### Shear strain between [0001] and [11-20] required for a given Fermi velocity of MoN (NiAs type)

The target is a Fermi velocity of 6.91 ×10⁵ m/s ± 0.01 ×10⁵ m/s for MoN (NiAs type). The shear strain between [0001] and [11-20] is varied, and each setting is evaluated with PBEsol in VASP. The runs are restricted to the settings 0, +1.5, +3 and +4.5 %.

The first setting tested was 0 %, giving 7.00 ×10⁵ m/s. The first run was made at the extreme end of the available settings, and its result was too high. Only settings on one side therefore remain, and +1.5 % was taken next. It gave 6.98 ×10⁵ m/s. The step was too small. A run further along, at +3 %, resulted in 6.91 ×10⁵ m/s. This is within the tolerance of the target, and the search was ended after three runs.